## Searching crystals that contain silicon for a target minimum direct gap

The search is for a crystal among 9 crystals that contain silicon whose minimum direct gap is 1.39 eV, within 0.10 eV. Candidates are calculated one at a time with revPBE in GPAW.

The table below lists the volume per atom of each candidate, taken from calculations made earlier.

| candidate | structure | volume per atom (Å³) |
|---|---|---|
| TiNiSi | half-Heusler | 14.68 |
| SnSiO4 | F-43m | 23.18 |
| SiGe | wurtzite | 22.42 |
| SiC | zinc blende | 10.68 |
| HfSiC2 | P3m1 | 13.57 |
| SiC | P6_3mc | 10.67 |
| Si11Ge | P-4m2 | 21.04 |
| Si3Ge | Imm2 | 21.55 |
| ZrSiO4 | Cmmm | 10.69 |

Since earlier results for crystals that contain silicon mostly pair a larger volume per atom with a smaller minimum direct gap, the candidates are chosen accordingly.

For SiGe, the first candidate, the calculated minimum direct gap is 0.38 eV. To raise the value, a crystal with a smaller volume per atom is needed. Si11Ge, with 21.04 Å³, gives 0.72 eV. The result is too low. The next candidate therefore has a smaller volume per atom: TiNiSi, at 14.68 Å³, which gives 1.33 eV. The value matches 1.39 eV within the tolerance, so this is the crystal sought.